**Which of the crystals of four elements has the wanted effective hole mass?**

Among 11 crystals of four elements, I look for one with an effective hole mass of 0.40 mₑ, allowing 0.05 mₑ either way. Each candidate is calculated separately with vdW-DF3-opt2 in Quantum ESPRESSO 7.5. The following table lists the band gap for every candidate, as known from earlier calculations.

```
candidate             band gap (eV)
Mg2SiGeAs4 (I-4)                0.9
Mg4ZnCdO6 (P-3m1)               2.2
GaCd2AgSe4 (I-42m)              0.3
Sc2AlB3N6 (P31m)                2.4
Cd4TeSeS2 (I-4)                 0.5
Zn2AlAgSe4 (I-42m)              1.0
GaCd2AgS4 (I-42m)               0.8
Zn2GaAgS4 (I-42m)               1.3
Mg4ZnHgO6 (P-3m1)               1.1
ZnSiSbP (I2_12_12_1)            0.4
Mg4ZnSnO6 (P-3m1)               0.7
```

For crystals of four elements, earlier results suggest that the effective hole mass is mostly larger where the band gap is larger. I let this guide the search. First I calculate Cd4TeSeS2, which gives 0.18 mₑ. The result lies below the target. Next I take GaCd2AgS4, with a larger band gap of 0.8 eV, and obtain 0.35 mₑ. This is the crystal I was looking for, so the search ends here.